**Selection of a crystal with a target density from crystals that contain titanium**

The aim is to identify which of 9 crystals that contain titanium has a density of 7.9 g/cm³ within 0.1 g/cm³. Candidates are calculated one after another with PBEsol in VASP. Known values of the mean atomic mass for the candidates are collected in the table below.

```
candidate,structure,mean atomic mass (u)
SrTiMnSe4,Imma,72.3
ZrTiCu2,Cm,66.5
TiPtTe2Se2,P3m1,109.3
Ti7NiSi8,Cm,38.7
TiMoN2,R3m,43.0
HfTi3Si2Ge2,Pm,65.4
BaSrZrTiO6,Pmmm,46.0
TiAl3CoNiRh2,Amm2,56.5
NaTiAgO3,C2/c,37.8
```

For crystals that contain titanium, it is known from earlier results that a higher mean atomic mass is mostly accompanied by a higher density. This trend is used to select the next candidate.

The first candidate is BaSrZrTiO6, for which a density of 5.7 g/cm³ is obtained.

A higher mean atomic mass is sought in the next candidate because the last result lies below the target. This leads to SrTiMnSe4, with 72.3 u, which gives 4.8 g/cm³.

The result for SrTiMnSe4 moved away from the target, contrary to the rule of thumb, which shows that the mean atomic mass is not the only factor. The search is continued. A higher mean atomic mass is sought in the next candidate because the last result lies below the target. This leads to TiPtTe2Se2, with 109.3 u, which gives 7.9 g/cm³.

The target is thereby met within the tolerance, and this crystal is taken as the one looked for.